For PtSnS4 (single layer), which biaxial strain in its plane gives a band gap of 1.210 eV, within 0.004 eV? I find out by running LDA calculations in ABINIT. The crystal structures come from an earlier relaxation with PBE. Keep in mind that the calculations cover just 0, +0.5, +1 and +2 %. Values in between were not computed.

Starting at 0 %, I obtain 1.131 eV. Because the first setting was already the last one available in its direction, a value that is too low leaves me with one side to search. I pick +1 % and obtain 1.173 eV. I fit a straight line to the last two runs and read off about +1.88 %. The run at +2 %, the nearest available setting, gives 1.212 eV. This meets the target of 1.210 eV within the tolerance, and the search stops.

I summarize the runs described so far in this table, keeping the order in which they were done.

```
strain (%),band gap (eV)
0,1.131
1,1.173
2,1.212
```